For Ag2As2Te3S3 (Cm), we look for the share of Te replaced by Se at which the volume per atom comes to 22.505 Å³ within 0.100 Å³. All runs use LDA and are done in the unnamed plane-wave code. Runs can be done at 0, 33.3, 66.7 and 100 %, but not at any setting in between or beyond.

The first run, at 0 %, gives 23.819 Å³.

The value from the first run, taken at one end of the settings, is too high. Settings on one side are all that is left to try. Next comes 33.3 %, giving 22.559 Å³.

That is close enough to the target of 22.505 Å³, so the search ends after two runs.